# Reaching a chosen mean nearest-neighbour distance in SiC (P6_3mc) by adjusting the biaxial strain in the (10-10) plane

We determine the biaxial strain in the (10-10) plane at which the mean nearest-neighbour distance of SiC (P6_3mc) reaches 1.8825 Å within 0.0007 Å, using r2SCAN+D4 calculations in the unnamed plane-wave code. Within this study, simulations are restricted to -1, -0.5, 0, +0.5 and +1 %.

The first run, at 0 %, gives 1.8807 Å.

Physical reasoning sets the next step: stretching a crystal usually moves its atoms apart. As the value is too low, the search continues at +0.5 % and obtains 1.8825 Å. This lies within the tolerance of the target, so the search ends after two runs.